For Cd4TeS3 (Pmm2), we look for the share of S replaced by Se at which the lattice parameter b comes to 8.81 Å, allowing 0.01 Å either way. We use PBE in GPAW 26.7.0 for each calculation. We can only run the calculations at the following settings: 0, 33.3, 66.7 and 100 %. Values in between are not available.

The first run, at 33.3 %, gives 8.72 Å. This value is below the target. With only one run, we cannot yet tell which direction helps, so we try 0 % next and get 8.62 Å. A straight line through the last two runs reaches the target at about 63 %. The nearest setting available is 66.7 %, and it gives 8.81 Å. We have hit the target of 8.81 Å closely enough, so no more runs are needed. In total the search took three runs.